What we want is the pressure at which Pt (fcc) has a volume per atom of 15.08 Å³, give or take 0.04 Å³. To find it, we run r2SCAN calculations in VASP. Before guessing, remember that the setting can only be 0, 5, 10 and 15 GPa, because those are the runs we are able to do.

Our first run is at 15 GPa, and it returns 14.61 Å³. We are too low at this point. The physics helps here: pressure lowers the volume per atom. So we move to 10 GPa, and that gives 14.83 Å³.

Put a straight line through the last two results and it crosses the target around 4.3 GPa. The closest setting on offer is 5 GPa, which gives 15.07 Å³. Here the result is inside the tolerance, and the search is done after three runs.